I ask at which pressure the band gap of Sr3HfTi2O9 (P4/mmm) reaches 1.92 eV, within 0.01 eV, and answer it with PBE calculations in the unnamed code. Only the settings 0, 4, 8, 12 and 16 GPa are open to calculation.

At 4 GPa the result is 1.86 eV.

This lies too low, but from one point I cannot tell which way the setting should move. A second run at 8 GPa gives 1.92 eV. The result falls inside the tolerance, and I stop the search at this point.